## Adjustment of biaxial strain in the (100) plane to obtain a given density in Fe2CoNi2Pt5 (P4mm)

Calculations with PBE in VASP are used to identify the biaxial strain in the (100) plane that brings the density of Fe2CoNi2Pt5 (P4mm) to 15.565 g/cm³, within 0.020 g/cm³. The set of permitted settings comprises -1, -0.5, 0, +0.5 and +1 % and nothing beyond these.

At 0 %, the first run produces a value of 15.367 g/cm³. The result so far is too low. The relation that stretching a crystal usually lowers its density determines the side on which the search continues, and the calculation at -1 % yields 15.566 g/cm³. With this result the target of 15.565 g/cm³ is met within the tolerance, and the search is complete. Interpolating between the calculated points, the target of exactly 15.565 g/cm³ would be reached at approximately -0.995 %.